Identification of a crystal with a prescribed elastic constant C13 among crystals of space group I4/mmm

Among 11 crystals of space group I4/mmm, a crystal with an elastic constant C13 of 173.80 GPa within 7.00 GPa is sought. The candidates are calculated one after another with PBEsol in the unnamed plane-wave code. As a starting point, the formation energy of each candidate, as determined in earlier calculations, is shown below.

| candidate | formation energy (eV/atom) |
|---|---|
| K2Na2I2O | -1.34 |
| NbAl5Pt2 | -0.63 |
| ZrRu2Si2 | -0.81 |
| Ta2NbW5 | -0.10 |
| YSc2InAs4 | -1.00 |
| Cu2PtRh | 0.03 |
| Cr2Ga | -0.06 |
| Sc2Al2As3N | -0.84 |
| Nb2VCN2 | -0.96 |
| TiAl3 | -0.41 |
| K2Na3Cl5 | -1.88 |

The choice of candidates was guided by earlier results for crystals of space group I4/mmm, according to which those with a higher formation energy mostly show a higher elastic constant C13.

For K2Na2I2O, the first crystal calculated, the elastic constant C13 comes out as 11.66 GPa.

To raise the result, a crystal with a higher formation energy is selected: Cr2Ga (-0.06 eV/atom). Its calculation yields 146.85 GPa.

The value is too low, and Cu2PtRh, having a higher formation energy of 0.03 eV/atom, is therefore examined. It gives 204.63 GPa.

After three runs, the search was concluded without a match. A formation energy between -0.06 eV/atom and 0.03 eV/atom is indicated for the sought crystal by the guiding rule and the data collected, but no untried candidate lies within that range. The nearest result was that of Cr2Ga, 146.85 GPa.